## Volume per atom of crystals of two elements: search for a target value

The aim is a crystal among 10 crystals of two elements whose volume per atom is 28.60 Å³, within 0.50 Å³. The volume per atom is obtained with revTPSS in VASP 6.6.1 for one candidate after another.

For each candidate, the mean atomic mass is known in advance:

```
candidate	structure	mean atomic mass (u)
PrZn	CsCl type	103
TaS2	CdI2 type	82
GaSb	zinc blende	96
ScCu	rock salt	54
YTe	rock salt	108
CuO	WC type	40
PbSe	rock salt	143
Mg3Sb2	P-3m1	63
AgAu	P4/mmm	152
NiP	zinc blende	45
```

Among crystals of two elements, a higher mean atomic mass has mostly gone with a larger volume per atom in earlier results. The search uses this to pick the next candidate.

NiP comes first and gives a volume per atom of 15.49 Å³. Too low, so the search moves to a higher mean atomic mass. YTe, with 108 u, gives 28.82 Å³. This is the crystal that was looked for, and the search ends.